Choosing the biaxial strain in the (001) plane for a target mean nearest-neighbour distance in ZrHfGe2O8 (I-4)

We want to know at what biaxial strain in the (001) plane the mean nearest-neighbour distance of ZrHfGe2O8 (I-4) comes to 1.8104 Å, give or take 0.0020 Å. To find out, we run PBE in VASP. Calculations are limited to this set: -4.5, -3, -1.5 and 0 %.

Starting at 0 %, we obtain 1.8530 Å. We know that stretching a crystal usually moves its atoms apart. With the current value too high, that points towards -1.5 %, and the run there gives 1.8385 Å.

The linear estimate from the last two runs is about -4.4 %. At -4.5 %, the nearest available setting, we get 1.8118 Å. That is close enough to 1.8104 Å, and the search ends after three runs.